The question is which pressure gives Al4CuPt (P4/mmm) a mean nearest-neighbour distance of 2.4918 Å, within a tolerance of 0.0020 Å. Each step is a calculation with PET-MAD-S 1.6, carried out in UPET 0.3.1. Runs are available at 0, 2, 4 and 6 GPa and at no other settings.

A first calculation at 0 GPa yields 2.5199 Å.

So far the result is too high. Physics offers a guide here: pressure usually brings the atoms closer together. Following that hint, the next run uses 4 GPa and yields 2.4924 Å.

This is within the tolerance of the target value, so no further runs are needed.